The task is to find the pressure at which Cu (fcc) has a volume per atom of 10.14 Å³, to within 0.07 Å³. The answer is sought through LDA calculations in the unnamed plane-wave code. Only the settings -2, -1, 0, 0.9, 2.1, 4.5, 9, 15, 22.5 and 30 GPa may be used for the runs.

Starting at 0 GPa, one obtains 10.88 Å³.

The last value was too high, and pressure lowers the volume per atom. Accordingly, 2.1 GPa is tried next and yields 10.77 Å³.

The straight line through the two most recent results meets the target at about 14.13 GPa. The nearest possible setting is 15 GPa, and it gives 10.18 Å³.

The setting 15 GPa gives 10.18 Å³, which meets the target. In all, three runs were needed.